# Finding a crystal with a given substitution energy among antimony-doped crystals

Using PBEsol in the unnamed code, we calculate the substitution energy of 9 antimony-doped crystals one at a time until we find one that reaches -0.527 eV within 0.060 eV.

Each candidate's distance to the site's neighbours is already available from earlier calculations, and the table below sets these values out.

```
candidate  crystal structure                      defect  mean distance to neighbours (Å)
Ca3GeO                  Imma  Sb-doped, cell of 30 atoms                            3.363
Ge7Sn                    R3m  Sb-doped, cell of 32 atoms                            2.667
MoSi3C4                 P3m1  Sb-doped, cell of 32 atoms                            2.064
ZrTi3Si8                Amm2  Sb-doped, cell of 36 atoms                            2.700
Nb5Si3              P6_3/mcm  Sb-doped, cell of 32 atoms                            2.866
Hf2Ge                 I4/mcm  Sb-doped, cell of 24 atoms                            2.844
Ti3PbO7               P2_1/m  Sb-doped, cell of 44 atoms                            2.260
CuPtAsS2              Cmc2_1  Sb-doped, cell of 30 atoms                            2.645
Sn2PbSe2S               P3m1  Sb-doped, cell of 24 atoms                            2.871
```

Within antimony-doped crystals, earlier results show that a lower substitution energy is mostly found together with a larger distance to the site's neighbours, and we let this guide the choice.

1. Beginning with Sb-doped CuPtAsS2, we find a substitution energy of 2.063 eV.
2. This is too high, so a crystal with a larger distance to the site's neighbours is chosen next: Sb-doped Ca3GeO, with a distance to the site's neighbours of 3.363 Å. It gives -0.529 eV.

For Sb-doped Ca3GeO we obtain -0.529 eV, which meets the target of -0.527 eV, and we stop after two runs.